This search determines the biaxial strain in the (0001) plane that gives Al2AsP (R3m) a density of 3.05 g/cm³ within 0.01 g/cm³. Each run is an r2SCAN calculation in GPAW 26.7.0. The available settings are limited to -2.4, -1.2, 0, +1.2 and +2.4 %.

The first run, at −1.2 %, gives 3.11 g/cm³. The value so far is too high. Since stretching a crystal usually lowers its density, the next setting is 0 %, which gives 3.05 g/cm³. The result lies close enough to the target of 3.05 g/cm³, so no further run is needed.